Calculations with PBEsol in VASP, one candidate at a time, should find which of 9 films that contain magnesium has an ionisation energy of 5.2 eV within 0.1 eV.

The table below lists the band gap of every candidate, taken from earlier calculations.

| candidate | crystal structure | film | band gap (eV) |
|---|---|---|---|
| Mg5Si5As8P2(11-20) | – | 10 Å, P at the surface | 0.45 |
| Mg3BN3(110) | P4/mmm | 10.9 Å | 0.39 |
| CaLi4MgSi2(11-20) | R3m | 11.2 Å | 0.21 |
| Mg2AsI(11-20) | R3m | 11.0 Å | 1.19 |
| MgNb2O5(001) | Cmcm | 4.9 Å | 1.28 |
| MgZn2CdS4(11-20) | R3m | 7.8 Å | 2.37 |
| Mg2PbSe3(001) | – | 9 Å, Mg at the surface | 0.27 |
| Mg3H2I2Cl2(100) | – | 7 Å, I at the surface | 2.48 |
| Mg3ZnCd2O6(100) | – | 13 Å, Cd at the surface | 0.47 |

The choice follows a trend from earlier results for films that contain magnesium: those with a larger band gap mostly have a higher ionisation energy.

1. The first candidate, Mg3H2I2Cl2(100), gives 5.7 eV.
2. Too high, so we pick a crystal with a smaller band gap, namely MgZn2CdS4(11-20) at 2.37 eV. It yields 6.1 eV.
3. Against the rule of thumb, MgZn2CdS4(11-20) takes us further from the target. The band gap does not decide the outcome alone. A smaller band gap should bring the value down, so we try MgNb2O5(001) (1.28 eV) and find 5.1 eV.

This crystal is therefore the one the search looks for.